The question is which of 11 crystals of space group Fm-3m has a minimum direct gap of 1.32 eV, within 0.10 eV. The minimum direct gap is calculated with PBE+D3 in CP2K, one candidate at a time. The mean atomic mass of each candidate is already known and listed below.

| candidate | mean atomic mass (u) |
|---|---|
| Li3Sb | 35.65 |
| K2NaAlF6 | 24.22 |
| Cs2InAgBr6 | 96.79 |
| K2LuAgCl6 | 57.37 |
| Li3Bi | 57.45 |
| Ba2SbPO6 | 52.34 |
| Cs2AgSbBr6 | 97.49 |
| Rb2SnCl6 | 55.82 |
| K3Bi | 81.57 |
| Rb2SnBr6 | 85.45 |
| Cs2LiInBr6 | 86.70 |

Earlier results for crystals of space group Fm-3m show that those with a higher mean atomic mass mostly have a smaller minimum direct gap, and this guides the choice of candidates. First, Rb2SnCl6 is calculated, giving a minimum direct gap of 2.17 eV. A value that is too high calls for a higher mean atomic mass, so Li3Bi, whose mean atomic mass is 57.45 u, is calculated next, giving 1.34 eV. With this result the crystal sought is found, and no further candidates are examined.